This search looks for the thickness of a film with (100) faces that gives LaAgSO (P4/nmm) a mean nearest-neighbour distance of 2.383 Å, allowing 0.004 Å. All runs are done in the unnamed plane-wave code with PBE. For this search, runs are limited to 4.1, 8.2, 12.3 and 16.4 Å.

The first run, at 12.3 Å, gives 2.447 Å. The result exceeds the target, and one run gives no direction. The second run, at 4.1 Å, yields 2.385 Å. The result matches 2.383 Å within the tolerance. The search ends here.